Maximum atomic spin moment of MnPtSn (half-Heusler) as a function of pressure

For MnPtSn (half-Heusler), the pressure is sought at which the maximum atomic spin moment equals 3.46 μB to within 0.01 μB. The runs are done with PBEsol in VASP. The available settings are limited to 0, 3, 6 and 12 GPa.

A first calculation at 0 GPa yields 3.61 μB.

The starting setting lay at the limit of the range, and its value exceeded the target. All remaining candidates lay on one side of it. 6 GPa was tried next and gave 3.46 μB.

This lies within the tolerance of the target, so the search ends.